Search over biaxial strain in the (0001) plane for the target band gap of GaInO3 (R3c)

The task is to determine the biaxial strain in the (0001) plane that brings the band gap of GaInO3 (R3c) to 3.44 eV within 0.04 eV. All runs use HSE06@PBE in GPAW. The geometries used here come from an earlier relaxation with PBEsol. Calculations can be carried out for -3, -1.5, 0, +1.5 and +3 % only, and at no other setting.

A first calculation at +1.5 % returns 3.07 eV.

Too low. To establish the direction, the next run is at +3 %, which gives 2.82 eV.

The result moved away from the target, so the search reverses to 0 %, which gives 3.29 eV.

Drawing a straight line through the last two points puts the target near -1.0 %. The run at -1.5 %, the closest available setting, gives 3.45 eV.

This satisfies the tolerance, so no further runs are needed. Total: four runs.